Search over thickness of a film with (110) faces for a wanted minimum direct gap of RbBr (CsCl type)

The question was at which thickness of a film with (110) faces the minimum direct gap of RbBr (CsCl type) reaches 3.939 eV, within 0.004 eV. It was answered by calculations with PBE+D3(BJ) in CP2K. Before these calculations, the structures were relaxed with LDA. The settings at which runs are possible are limited to 5.6, 11.2, 16.8 and 22.4 Å.

A value of 3.874 eV was obtained from the first run, at 5.6 Å.

Since the first run already used an extreme setting and its value came out too low, the search could only continue in one direction. The next run was made at 11.2 Å, which gave 3.892 eV.

This moved toward the target but not far enough, and the next run was made further on, at 16.8 Å. It gave 3.937 eV.

The tolerance is met by this value, so the search was concluded.